### Finding the pressure that gives LaTaSi2O8 (I-4m2) a chosen minimum direct gap

The question here is which pressure gives LaTaSi2O8 (I-4m2) a minimum direct gap of 3.185 eV, to within 0.010 eV. Calculations with PBE, run in CP2K, are used to answer it. Within this protocol, a run can be made at each of 0, 2.5, 5 and 7.5 GPa, and at no setting outside this list.

We begin at 0 GPa, which yields 3.074 eV. The starting setting was the most extreme one available, and the value it produced was too low. It follows that the answer must lie among the settings on one side only. The next step therefore takes 2.5 GPa, with the result 3.148 eV. The last step was not yet far enough. The next setting, 7.5 GPa, lies beyond it and gives 3.248 eV. From the last two results a linear estimate of 4.3 GPa follows. The nearest available setting to this is 5 GPa, which gives 3.212 eV. The target of 3.185 eV is bracketed by the neighbouring settings 2.5 GPa and 5 GPa, but it is reached by neither of them within the tolerance. The smaller deviation belongs to 5 GPa, with 3.212 eV. Drawing a straight line between the two results, the target would lie at about 3.9 GPa.